Reaching a target band gap in WS2 (R3m) by adjusting the strain along [0001] under uniaxial stress

The target is a band gap of 1.260 eV for WS2 (R3m), with a tolerance of 0.005 eV. Runs with HSE06@PBE in GPAW are made at different values of the strain along [0001] under uniaxial stress until it is met. All calculations start from structures that had been relaxed with PBE+D3(BJ). Runs can be carried out at -1.5, -1, -0.5 and 0 %, and at no other setting.

At 0 %, the first calculation gives 1.355 eV.

The opening run, at an outermost setting, returned a value above the target. All remaining candidates lie on one side of it. The search continues with −0.5 %, which gives 1.318 eV.

Fitting a straight line through the last two runs suggests about −1.28 %. At −1.5 %, the nearest available setting, the value is 1.263 eV.

With this value the target is reached within the tolerance. The search is complete.